Looking through crystals of three elements for a given maximum zone-centre phonon frequency without LO shift

Goal: a maximum zone-centre phonon frequency without LO shift of 325 cm⁻¹, within 20 cm⁻¹, among 14 crystals of three elements. The maximum zone-centre phonon frequency without LO shift comes from PBEsol calculations in GPAW 26.7.0, one candidate at a time. The following table shows the volume per atom of the candidates, as obtained in earlier calculations.

```
candidate          volume per atom (Å³)
LuTaO4 (Cmmm)                     12.75
Sr2PCl (R-3m)                     29.01
KAgI2 (P-3m1)                     33.71
K4CdBi2 (R-3m)                    45.49
NaAlH4 (I4_1/a)                   10.83
AlInO3 (Cc)                       15.05
KMgSb (P4/nmm)                    31.03
CaMoSe4 (I4_1/a)                  26.53
Sc3C2Cl (P-3m1)                   14.52
Be4Te3Se (P-4m2)                  20.75
Ga2FePt (P4/mmm)                  13.14
Ga3InC3 (P-6m2)                   14.33
BaLiBi (P6_3/mmc)                 32.42
AlGaBi2 (P3m1)                    31.76
```

Earlier results for crystals of three elements show that those with a larger volume per atom mostly have a lower maximum zone-centre phonon frequency without LO shift. This guides the choice of the next candidate. The first candidate is K4CdBi2, and its maximum zone-centre phonon frequency without LO shift comes out as 195 cm⁻¹. That is too low, so the next candidate should have a smaller volume per atom: KAgI2, with 33.71 Å³. It gives 133 cm⁻¹. KAgI2 does not follow the rule of thumb: its result moved away from the target. So volume per atom is not the whole story. The search goes on. Since the value is too low, a smaller volume per atom is needed. Sr2PCl has 29.01 Å³ and gives 244 cm⁻¹. The last two results, on a straight line, call for a volume per atom near 25.58 Å³. CaMoSe4 comes closest with 26.53 Å³ and gives 335 cm⁻¹. With this, the crystal that meets the target of 325 cm⁻¹ is found, and the search ends.